A search among crystals of space group R3 for a chosen formation energy

Which of 8 crystals of space group R3 has a formation energy of -0.30 eV/atom, within 0.07 eV/atom? The formation energy is calculated for one candidate at a time, with PBEsol in VASP. Each candidate comes with a known mean atomic mass:

```
candidate	mean atomic mass (u)
ZrMn2GeO6	37.0
ZrMn2PbO6	50.4
LaSc2TiO6	37.3
Ru4Si3Pb	87.0
Ni3IrSi4	60.1
ZrMn2SnO6	41.6
ScAlGaInS6	44.9
FeIr3Sn4	138.4
```

The choice is guided by earlier results. In crystals of space group R3, a higher mean atomic mass mostly comes with a higher formation energy.

Candidate one is ZrMn2PbO6. Its calculated formation energy is -2.06 eV/atom. That is too low. So a crystal with a higher mean atomic mass comes next: FeIr3Sn4, whose mean atomic mass is 138.4 u. It gives -0.03 eV/atom. That is too high. So a crystal with a lower mean atomic mass comes next: Ru4Si3Pb, whose mean atomic mass is 87.0 u. It gives -0.26 eV/atom. It meets the tolerance. This crystal is the answer, found after three runs.